We wish to determine the biaxial strain in the (11-20) plane that brings the minimum direct gap of Y2O3 (P-3m1) to 4.266 eV, to within 0.020 eV. The calculations are made in SIESTA 5.4.2 with PBEsol. It should be kept in mind that runs are possible at 0, +1, +2 and +3 % and at no other settings.

At 0 %, the calculated value is 4.516 eV. Since the first run sat at the edge of the available settings and its value was too high, the remaining settings all lie on one side. Of these, +1 % is tried next and gives 4.412 eV. Assuming a straight line through the two most recent points, we expect the target at about +2.4 %. The run at +2 %, the nearest available setting, gives 4.277 eV. The result meets the target of 4.266 eV within the tolerance, and no further runs are needed.